PET-MAD-S 1.6 calculations in UPET 0.3.1 locate the biaxial strain in the (010) plane that gives TiPtSi (Pnma) a mean nearest-neighbour distance of 2.45 Å, within 0.01 Å. The available runs cover -2, -1, 0, +1 and +2 % and no settings in between.

We start at 0 % and obtain 2.47 Å. The current result is too high, and stretching a crystal usually moves its atoms apart. The search therefore tries -1 % next and obtains 2.45 Å. This is close enough to 2.45 Å to meet the tolerance, so no further runs follow.